At which biaxial strain in the (001) plane does the density of Ta3Au (Pm-3n) come to 17.75 g/cm³, within a tolerance of 0.03 g/cm³? This is established through calculations with LDA using SIESTA. Results can be obtained at -0.75, 0, +0.75 and +1.5 %, and at no other settings.

The starting point is -0.75 %, which gives 18.34 g/cm³. It is known that stretching a crystal usually lowers its density. As the value at this stage is too high, the search proceeds to +0.75 %, which gives 17.94 g/cm³.

A straight line fitted to the last two values meets the target at approximately +1.46 %. The run at +1.5 %, the setting closest to this estimate, returns 17.75 g/cm³. This value lies within the tolerance, and the search concludes.